Task: find the strain along [010] under uniaxial stress at which CaTi2O4 (Cmcm) has a volume per atom of 11.031 Å³, within 0.007 Å³. The runs use PBE in SIESTA 5.4.2. We can run the calculation at -1.6, -0.8, 0, +0.8 and +1.6 % only.

The first run is at -1.6 %. It gives 10.895 Å³.

At this point the value is too low. The next setting follows from a known fact: stretching a crystal usually gives it more volume. So we take -0.8 %. This gives 10.929 Å³.

The last two runs give a straight line. It reaches the target at about +1.60 %. We run at +1.6 %, the nearest setting, and get 11.032 Å³.

This meets the target 11.031 Å³. No further runs are needed.

All runs described above are listed here in order.

| strain (%) | volume per atom (Å³) |
|---|---|
| -1.6 | 10.895 |
| -0.8 | 10.929 |
| 1.6 | 11.032 |